### Matching a wanted Young's modulus among crystals that contain tellurium

Which of 9 crystals that contain tellurium has a Young's modulus of 32.36 GPa, within 2.00 GPa? We calculate the Young's modulus for one candidate at a time, with MACE-MPA-0 in MACE.

The volume per atom of every candidate is already known from earlier calculations. Here they are.

| candidate | structure | volume per atom (Å³) |
|---|---|---|
| Ag6SbPTe6 | R3m | 29.3 |
| GaCd2CuTe4 | Cm | 32.6 |
| ZnCu2GeTe4 | Aem2 | 28.4 |
| Ge2Sn2TeSe3 | Cm | 27.3 |
| Ba3Te2Se | P-6m2 | 42.0 |
| Zn3Be3TeSe5 | Cm | 21.5 |
| Sc2TeO2 | I4/mmm | 16.3 |
| MgCd3Te4 | P3m1 | 36.3 |
| TiWTe8 | P422 | 29.1 |

For crystals that contain tellurium, earlier results point one way. When the volume per atom is larger, the Young's modulus is mostly lower. That helps decide which candidate to try.

First up is ZnCu2GeTe4, with a Young's modulus of 45.98 GPa. To bring the value down, we need a larger volume per atom. GaCd2CuTe4 has 32.6 Å³ and gives 38.71 GPa. A linear estimate points to a volume per atom near 36.3 Å³. The nearest remaining candidate is MgCd3Te4, with 36.3 Å³. Its result is 31.69 GPa. The result is within the tolerance of the target value. This crystal is the answer.